**Searching among crystals that contain gallium for a prescribed formation energy**

To identify which of 12 crystals that contain gallium reaches a formation energy of -1.840 eV/atom within 0.100 eV/atom, the formation energy is calculated candidate by candidate with PBE+U as implemented in VASP 6.6.1. The volume per atom of each candidate, known from earlier calculations, is listed in the following table.

<table>
<tr><th>candidate</th><th>structure</th><th>volume per atom (Å³)</th></tr>
<tr><td>Eu2Ga10RuOs2</td><td>P4/mbm</td><td>17.86</td></tr>
<tr><td>Eu4Ga8In8Cu3</td><td>P4/mmm</td><td>22.59</td></tr>
<tr><td>GaNiCuF6</td><td>P321</td><td>12.05</td></tr>
<tr><td>Ca2MnGaF9</td><td>P2_1</td><td>13.88</td></tr>
<tr><td>KGaCoF6</td><td>Imma</td><td>15.58</td></tr>
<tr><td>EuMn2Ga2Co</td><td>P6/mmm</td><td>17.12</td></tr>
<tr><td>GdGa7Cu3</td><td>R-3c</td><td>16.85</td></tr>
<tr><td>Na2Cr3GaO8</td><td>C2/c</td><td>11.56</td></tr>
<tr><td>GaNiBO4</td><td>Pnma</td><td>9.35</td></tr>
<tr><td>GdGaIn5Pt3</td><td>Pmmn</td><td>21.70</td></tr>
<tr><td>GdGa4Co</td><td>Cmcm</td><td>17.48</td></tr>
<tr><td>Zn4GaFeO7</td><td>P6_3/mmc</td><td>11.79</td></tr>
</table>

In earlier results for crystals that contain gallium, crystals with a larger volume per atom were mostly found to have a higher formation energy, and this was taken into account in choosing the next candidate. For GaNiBO4, the first crystal calculated, the formation energy comes out as -2.184 eV/atom. The value is too low, and Zn4GaFeO7, having a larger volume per atom of 11.79 Å³, is therefore examined. It gives -1.834 eV/atom. The target of -1.840 eV/atom is reached within the tolerance, and the search was completed after two runs with this crystal.